Finding the strain along [001] under uniaxial stress that gives AlCoNiPt (Pmmm) the wanted transverse strain

Goal: find the strain along [001] under uniaxial stress at which AlCoNiPt (Pmmm) has a transverse strain of 0.76 %, give or take 0.07 %. Method: PET-OMat-S in UPET 0.3.1. Calculations were possible at -2, -1, +1 and +2 %, and at no other settings.

At -1 % the result is 0.38 %.

A crystal that is stretched in one direction usually shrinks across it. Given that the value is too low, -2 % is the sensible next setting, and it gives 0.77 %.

This one is inside the tolerance, and the search ends with two runs.

If one wanted exactly 0.76 %, interpolation points to about -1.97 %.